A crystal with an elastic constant C12 of 37.14 GPa, within a tolerance of 1.00 GPa, is sought among 11 crystals that contain mercury. Calculations are performed one crystal at a time, with Stillinger-Weber in LAMMPS.

The mean nearest-neighbour distance of each candidate is known from earlier calculations and is listed below.

| candidate | structure | mean nearest-neighbour distance (Å) |
|---|---|---|
| Hg7Se2S5 | R3m | 2.55 |
| Zn3HgS4 | P3m1 | 2.36 |
| Zn3Hg3Se2S4 | P3m1 | 2.43 |
| Zn2Hg3Te4Se | R3m | 2.67 |
| Zn3Hg3TeS5 | P3m1 | 2.42 |
| Cd3Hg2SeS4 | I-4m2 | 2.54 |
| ZnHgSe2 | P-4m2 | 2.51 |
| Zn3Hg3TeSe2S3 | P31m | 2.45 |
| Cd5Hg3SeS7 | P3m1 | 2.53 |
| HgTe | P6_422 | 2.87 |
| Cd4Hg2Te3Se3 | P3m1 | 2.67 |

For crystals that contain mercury, earlier results indicate that the elastic constant C12 is mostly lower where the mean nearest-neighbour distance is larger. The candidates are chosen on this basis. The search begins with Hg7Se2S5, giving 48.65 GPa. As the last result is too high, Zn2Hg3Te4Se, with a larger mean nearest-neighbour distance (2.67 Å), was calculated next and gave 37.12 GPa. This is within the tolerance of the target, so this crystal is the one sought, and the search was ended after two runs.